The question here is which strain along [1-100] under uniaxial stress brings the transverse strain of FeNi2Pt (P-6m2) to 0.7 %, within 0.1 %. We answer it with PBE calculations in Quantum ESPRESSO. The choice is limited to the settings that can actually be calculated, namely -2.4, -1.2, +1.2 and +2.4 %.

A first calculation at −1.2 % yields 0.4 %.
The value so far is too low. Since a crystal that is stretched in one direction usually shrinks across it, the next setting to try is −2.4 %, which gives 0.7 %.
That is close enough, and the search ends.